# A search over the biaxial strain in the (0001) plane for a given minimum optical phonon frequency of HfVN2 (P-6m2)

For HfVN2 (P-6m2), the question was which biaxial strain in the (0001) plane would bring the minimum optical phonon frequency to 163 cm⁻¹, within 1 cm⁻¹. Runs with PBEsol in VASP 6.6.1 were made to settle it. Calculations were limited to the settings -1.2, 0, +1.2 and +2.4 %.

A first run was made at 0 %. It gave 156 cm⁻¹. As the first value was too low and its trend unknown, a second run was made at -1.2 %, which gave 163 cm⁻¹. With the result inside the tolerance around the target of 163 cm⁻¹, the search finished after two runs.